At which strain along [010] under uniaxial stress does the volume per atom of TaNO (C2/m) reach 13.744 Å³, within 0.004 Å³? Calculations with SevenNet-0 in SevenNet answer this. Settings other than -1.5, -1, -0.5 and 0 % are not available.

A first run at 0 % yields 13.774 Å³.

So far the value is too high, and stretching a crystal usually gives it more volume. This points to −1 %, which gives 13.718 Å³.

The last two runs, joined by a straight line, reach the target at about −0.54 %. The run at −0.5 %, the nearest setting, yields 13.745 Å³.

The target 13.744 Å³ is met within the tolerance, which ends the search after three runs.